Calculations with rVV10 in the unnamed plane-wave code are used to determine the biaxial strain in the (0001) plane at which MgZrGe2O5 (P3m1) attains a volume per atom of 15.481 Å³, to within 0.010 Å³. The search is confined to the settings -0.75, 0, +0.75 and +1.5 %, since these are the only ones at which a run can be made.

We begin at 0 %, where the calculation gives 15.394 Å³. It is known that stretching a crystal usually gives it more volume. With the current value too low, this fixes the side on which the search must continue, and the run with +0.75 % returned 15.487 Å³.

With this value inside the tolerance, the search comes to an end. An interpolation between the runs places the point of exactly 15.481 Å³ at about +0.702 %.